# Crystals that contain hafnium screened for a given exciton binding energy

This page records a search among 11 crystals that contain hafnium for an exciton binding energy of 0.338 eV, within 0.020 eV. Each candidate is calculated in turn with HSE06+BSE in VASP. All structures had been relaxed beforehand, with HSE06.

Values of refractive index at 589 nm with excitons, known for each candidate from previous calculations, are summarised in the following table.

```
candidate   structure  refractive index at 589 nm, with excitons
ZrHfSiGeO8      I-4m2                                      2.048
HfO2           rutile                                      2.088
MgHfO3            R-3                                      2.030
HfO2           Pca2_1                                      2.245
SrHfO3           R-3c                                      2.062
BaSrHf2O6        Imm2                                      2.155
SrHfO3         I4/mcm                                      2.132
Hf2CN4          P-3m1                                      2.552
HfSiO4          F-43m                                      1.589
HfTiO4         I4_1md                                      2.386
HfTiZn2O6          R3                                      2.224
```

For crystals that contain hafnium, earlier results indicate that the exciton binding energy is mostly smaller when the refractive index at 589 nm with excitons is higher. This trend was applied when selecting candidates.

The first candidate is HfTiZn2O6, for which 0.917 eV is obtained. Too high a value is found, so the search moves to a higher refractive index at 589 nm with excitons. For Hf2CN4, with 2.552, 0.350 eV is obtained. With this, the sought crystal is found, and no further candidates were calculated.